### On the choice of share of Ga replaced by Al for a given formation energy of Ga3InO6 (Cm)

The question addressed is which share of Ga replaced by Al brings the formation energy of Ga3InO6 (Cm) to −1.8972 eV/atom, within 0.0500 eV/atom. Answers are obtained from PBE calculations carried out in Quantum ESPRESSO. Within this study, a crystal can be evaluated at 0, 33.3, 66.7 and 100 % only.

The search begins at 0 %, where the result is −1.7461 eV/atom. The initial calculation was made at an extreme setting and produced a value above the target. This leaves only settings on one side, and the search proceeds to 66.7 %, for which the result is −2.2917 eV/atom. Drawing a straight line through the two most recent points, one expects the target at roughly 18 %. The run at 33.3 %, the nearest available setting, gives −2.0138 eV/atom. Although −1.8972 eV/atom lies between the results for 0 % and 33.3 %, which are adjacent among the available settings, neither result falls within the tolerance. Of the two, 33.3 % comes closest, with −2.0138 eV/atom. Interpolating linearly gives an estimate of about 19 %.